### Finding the pressure that gives ZrTi6TaSi8 (Pmm2) a target lattice parameter c

This search looks for the pressure that brings the lattice parameter c of ZrTi6TaSi8 (Pmm2) to 8.54 Å, to within 0.05 Å, using MACE-MPA-0 calculations in MACE. The workflow accepts 0, 4, 8 and 12 GPa as settings and no others.

At 4 GPa, the first run yields 8.77 Å. 8 GPa is chosen next because the value is too high and pressure usually shortens the lattice parameters. The calculation returns 8.54 Å. This value is close enough to the target, and the search stops here.